Among 13 crystals that contain tin, the aim is a minimum direct gap of 5.044 eV within 0.200 eV. Candidates are calculated one after another with HSE06 in VASP. Before these calculations, all structures had been relaxed with PBE. The following table lists the known mean atomic mass of every candidate.

```
candidate         structure  mean atomic mass (u)
ZnGeSnO4               Pmma                    46
TiSnPb2O6              Imm2                    68
Ba2Sn                  Pnma                   131
TiGe2SnO6               R3m                    41
Si3SnO8                  C2                    28
La2SnPbO6               R-3                    70
Ca2TiSnO6              Amm2                    34
Sr2HfSnO6             Fm-3m                    57
MgSnP2                 P3m1                    51
CaSnO3     cubic perovskite                    41
Mg2SiSnO6                R3                    29
Li2SnF6               P-31m                    27
KLaSn2O6             P4/mmm                    51
```

Earlier results for crystals that contain tin show that those with a higher mean atomic mass mostly have a smaller minimum direct gap. This guides the choice of candidates.

Starting with KLaSn2O6, the calculation gives 3.264 eV. This is too low, so a crystal with a lower mean atomic mass comes next: Si3SnO8, whose mean atomic mass is 28 u. It gives 5.270 eV. From a linear estimate through the last two results, the target lies near a mean atomic mass of 31 u. The closest remaining candidate is Mg2SiSnO6, at 29 u, which gives 5.176 eV. With this crystal found, the search is complete after three runs.